Crystals of space group I-42d screened for a given formation energy

The question is which of 12 crystals of space group I-42d has a formation energy of -0.8029 eV/atom, within 0.0400 eV/atom. The formation energy is calculated for one candidate at a time with PBE in Quantum ESPRESSO. From earlier calculations, the following values of volume per atom are available for the candidates:

| candidate | volume per atom (Å³) |
|---|---|
| MnCdTe2 | 33.6 |
| Zr2SiN4 | 12.8 |
| SiS2 | 23.2 |
| Si2PbN4 | 12.0 |
| MgSiN2 | 10.8 |
| AuBS2 | 16.2 |
| LiBS2 | 14.9 |
| KCoO2 | 15.1 |
| MgCdTe2 | 35.4 |
| CuInS2 | 21.8 |
| ZnBeO2 | 9.3 |
| Ti2SiN4 | 11.0 |

Previous calculations on crystals of space group I-42d mostly show a higher formation energy for those with a larger volume per atom. The search was guided accordingly.

First, Ti2SiN4 is tried, giving -1.1526 eV/atom.

Too low a value is found, so the search moves to a larger volume per atom. For AuBS2, with 16.2 Å³, -0.0693 eV/atom is obtained.

Fitting a straight line to the last two results gives a volume per atom of about 12.7 Å³. So Zr2SiN4 is next, at 12.8 Å³. Its result is -1.3197 eV/atom.

The linear estimate from the last two results is a volume per atom of about 14.2 Å³. The remaining candidate nearest to that is LiBS2, at 14.9 Å³, and it gave -0.8109 eV/atom.

The search ends with LiBS2, where -0.8109 eV/atom is found, after four runs in all.